Which of 10 films that contain zirconium has a density of states near the Fermi level of 0.486 states/eV per atom, within 0.030 states/eV per atom? To answer this, we calculate the density of states near the Fermi level of one candidate after another with PBEsol in VASP. The mean nearest-neighbour distance of each candidate is known from earlier calculations and is listed in the following table.

<table>
<tr><th>candidate</th><th>crystal structure</th><th>film</th><th>mean nearest-neighbour distance (Å)</th></tr>
<tr><td>ZrTe(10-10)</td><td>NiAs type</td><td>9.6 Å</td><td>2.80</td></tr>
<tr><td>Zr3Nb2(0001)</td><td>–</td><td>13 Å, Nb at the surface</td><td>2.97</td></tr>
<tr><td>Zr3CN(0001)</td><td>R-3</td><td>15.8 Å</td><td>2.21</td></tr>
<tr><td>Zr2Ir(101)</td><td>I4/mcm</td><td>6.4 Å</td><td>2.65</td></tr>
<tr><td>ZrSi2(001)</td><td>Cmcm</td><td>5.5 Å</td><td>2.53</td></tr>
<tr><td>ZrVN2(10-10)</td><td>R-3m</td><td>3.6 Å</td><td>1.98</td></tr>
<tr><td>ZrTa2W3Si3(010)</td><td>–</td><td>9 Å, Zr at the surface</td><td>2.54</td></tr>
<tr><td>Zr2VN3(010)</td><td>Immm</td><td>4.5 Å</td><td>2.14</td></tr>
<tr><td>ZrAl2(10-10)</td><td>P6_3/mmc</td><td>9.1 Å</td><td>2.73</td></tr>
<tr><td>Zr3Hf3SiC2N3(010)</td><td>Cm</td><td>10.0 Å</td><td>2.18</td></tr>
</table>

Among films that contain zirconium, a larger mean nearest-neighbour distance has mostly gone together with a higher density of states near the Fermi level in earlier results. We use this tendency to choose among the candidates.

1. For ZrTe(10-10), the first candidate, the density of states near the Fermi level is found to be 0.792 states/eV per atom.
2. Too high a value calls for a smaller mean nearest-neighbour distance. The next candidate is ZrTa2W3Si3(010), at 2.54 Å, and it yields 0.873 states/eV per atom.
3. The result for ZrTa2W3Si3(010) does not follow the expected tendency, moving away from the target. We conclude that the mean nearest-neighbour distance is not all that counts and carry on. As the result is too high, we proceed to Zr3CN(0001), whose mean nearest-neighbour distance of 2.21 Å is smaller. The calculation gives 0.684 states/eV per atom.
4. This is too high, so a crystal with a smaller mean nearest-neighbour distance is taken next: Zr2VN3(010), with a mean nearest-neighbour distance of 2.14 Å. It gives 0.519 states/eV per atom.
5. The result exceeds the target. We therefore turn to ZrVN2(10-10), whose mean nearest-neighbour distance is smaller at 1.98 Å, and obtain 0.489 states/eV per atom.

The value is within the tolerance of the target, and this crystal is the one sought.